## Screening crystals of three elements by minimum direct gap

Which of 11 crystals of three elements has a minimum direct gap of 1.428 eV, within 0.100 eV? We calculate the minimum direct gap for one candidate at a time with r2SCAN+rVV10 in VASP. The crystal structures were relaxed with PBEsol before these calculations.

For guidance we use the mean atomic mass, which is known for all candidates:

| candidate | mean atomic mass (u) |
|---|---|
| PbH2O2 (Cm) | 48 |
| In2CdTe4 (I-4) | 122 |
| BaCu2S2 (I4/mmm) | 66 |
| LaScO3 (P6_3/mmc) | 46 |
| MgZn2O3 (Cmc2_1) | 34 |
| AlBN2 (R3m) | 16 |
| YVO4 (I4_1/a) | 34 |
| Sc5Al2N7 (C2/m) | 27 |
| YCuO2 (R-3m) | 46 |
| ScInN2 (P3m1) | 47 |
| Rb2Pd3S4 (Fmmm) | 69 |

Within crystals of three elements, earlier results show that the minimum direct gap is mostly smaller when the mean atomic mass is higher. Candidates are chosen with this in mind. The search begins with PbH2O2, which gives 2.845 eV. The result exceeds the target. We pick a crystal with a higher mean atomic mass, Rb2Pd3S4 at 69 u, and obtain 1.446 eV. This crystal is the one that was looked for, and the search ends.